### A target maximum instantaneous d-shell moment among crystals that contain copper

The goal is to find, among 11 crystals that contain copper, one with a maximum instantaneous d-shell moment of 1.47 μB to within 0.06 μB. We compute the maximum instantaneous d-shell moment candidate by candidate, using PBEsol+DMFT in w2dynamics 1.1.5 on the bands of Quantum ESPRESSO 7.5. Before any of these calculations, the crystal structures had been relaxed with r2SCAN, which is another method. DMFT describes the paramagnet at 600 K. Here is the maximum lasting d-shell moment for every candidate, taken from earlier calculations:

```
candidate           max. lasting moment of a d shell (μB)
MgCu3O4 (Pm-3m)                                     0.920
CuBC4N4 (P-43m)                                     0.000
MnCu2GeTe4 (I-42m)                                  4.303
Al3CuRu2 (P4/mmm)                                   0.043
AlCuRh2 (P4/mmm)                                    0.134
NiCuPd2Sn4 (C2/m)                                   0.065
Ti2Cu3 (I4/mmm)                                     0.383
Sr2CuO3 (Immm)                                      0.140
Al2NiCu3O6 (C2/m)                                   1.774
TiCu (P4/nmm)                                       0.115
AlCuO2 (P6_3/mmc)                                   0.000
```

Because earlier results for crystals that contain copper show a larger maximum lasting d-shell moment mostly paired with a larger maximum instantaneous d-shell moment, the maximum lasting d-shell moment guides which candidate to try.

We start with NiCuPd2Sn4, whose maximum instantaneous d-shell moment comes out as 0.96 μB. Below the target. Next is MgCu3O4, whose maximum lasting d-shell moment is larger at 0.920 μB, giving 0.96 μB. This undershoots. The search turns to Al2NiCu3O6, whose maximum lasting d-shell moment is larger at 1.774 μB. The result is 1.83 μB. Between 0.920 μB and 1.774 μB: that's the maximum lasting d-shell moment the wanted crystal should have, judging by the results and the rule we followed. Unfortunately, none of the untried candidates has a maximum lasting d-shell moment in that interval, so there's nothing left to pick. Of the three runs we made, the one that got nearest was for Al2NiCu3O6, at 1.83 μB.